We look for a crystal among 14 crystals of space group Imm2 with a density of 8.5 g/cm³. A result within 0.2 g/cm³ counts. Each candidate is calculated on its own with MACE-MPA-0 in MACE 0.3.16. We already know the mean atomic mass for all candidates. The table shows these values.

```
candidate   mean atomic mass (u)
Ga2BP3                      40.5
KLi2AuO2                    47.0
SrAl2PbO6                   44.5
La2Al2GaAs                  79.4
ZrHfMoN3                    67.9
FeCoTe2                     92.5
VMo3Si4Ge4                  61.8
AlIn2As3                    80.2
Ga3SbP2                     65.5
TiTaVGe3                    82.9
NaLaHf2O6                   61.5
Al5As4P                     46.6
Sc4In2BN7                   37.0
Zn7SeS6                     52.1
```

Earlier results for crystals of space group Imm2 show a trend. Those with a higher mean atomic mass mostly have a higher density. I used this to choose the next candidate.

The search begins with Sc4In2BN7. Its density is 5.3 g/cm³.

Since the result is too low, we look for a higher mean atomic mass. Ga3SbP2 has 65.5 u. Its result is 4.6 g/cm³.

The result for Ga3SbP2 moved away from the target. This goes against the rule of thumb. So mean atomic mass is not all that counts. We continue the search. Since the result is too low, we look for a higher mean atomic mass. TiTaVGe3 has 82.9 u. Its result is 8.2 g/cm³.

The value is too low, so the next crystal needs a higher mean atomic mass. We try FeCoTe2 (92.5 u) and get 8.5 g/cm³.

It meets the target within the tolerance. The search needed four runs to find this crystal.